**Surface energy across films that contain indium: search for a target value**

Goal: a surface energy of 0.737 J/m² (tolerance 0.030 J/m²) among 13 films that contain indium. Method: CHGNet 0.3.0 in the chgnet package, one candidate per run.

From earlier calculations I already have the mean nearest-neighbour distance for every candidate, as shown in the following table.

| candidate | crystal structure | film | mean nearest-neighbour distance (Å) |
|---|---|---|---|
| InAlN2(11-20) | R3m | 4.9 Å | 1.9098 |
| GaIn3P4(010) | Cm | 10.2 Å | 2.4488 |
| Al2In2P3N(11-20) | P3m1 | 7.7 Å | 2.2846 |
| InN(10-10) | wurtzite | 15.3 Å | 2.1537 |
| In2O3(0001) | R-3c | 7.4 Å | 2.0931 |
| In3SbP2(010) | Imm2 | 12.9 Å | 2.5898 |
| LuInAu2(110) | Heusler | 7.4 Å | 2.9197 |
| GaIn2Sb2N(100) | I-4m2 | 8.2 Å | 2.4113 |
| Ga2In3As5(100) | I-4m2 | 6.4 Å | 2.5491 |
| InCuSe2(110) | I-42d | 4.2 Å | 2.4148 |
| GaInP2(11-20) | R3m | 4.0 Å | 2.3558 |
| Sc4AlInN6(010) | C2/m | 14.0 Å | 2.1282 |
| AlInSbN(11-20) | P3m1 | 5.8 Å | 2.1191 |

To choose among the candidates, I rely on earlier results for films that contain indium, which show that those with a larger mean nearest-neighbour distance mostly have a lower surface energy.

I began with InCuSe2(110), whose surface energy I calculated as 0.178 J/m². To bring the value up, I picked InAlN2(11-20), with a smaller mean nearest-neighbour distance (1.9098 Å), and got 0.948 J/m². A straight line through the last two results puts the target at a mean nearest-neighbour distance of about 2.0482 Å. Of the remaining candidates, In2O3(0001) comes nearest (2.0931 Å), and it gave 0.751 J/m². This is the crystal the search was meant to find, and no further candidates need checking.